Task: find the share of In replaced by Pb at which the lattice parameter c of InS (Pnnm) reached 4.004 Å, within 0.003 Å. Calculations were run with r2SCAN in the unnamed code. The runs were limited to 0, 6.25, 12.5 and 25 %. No other settings were possible.

The first run, at 6.25 %, gave 3.981 Å. Too low. With only one point the direction was not known, so a second run followed at 0 %, giving 3.963 Å. Fitting a straight line to the last two runs gave about 14.2 %. The closest setting on hand, 12.5 %, was run next and gave 4.005 Å. This result was close enough to the target of 4.004 Å, within the tolerance, and the search was finished.

The runs were as follows, in the order they were done.

| share replaced (%) | c (Å) |
|---|---|
| 6.25 | 3.981 |
| 0 | 3.963 |
| 12.5 | 4.005 |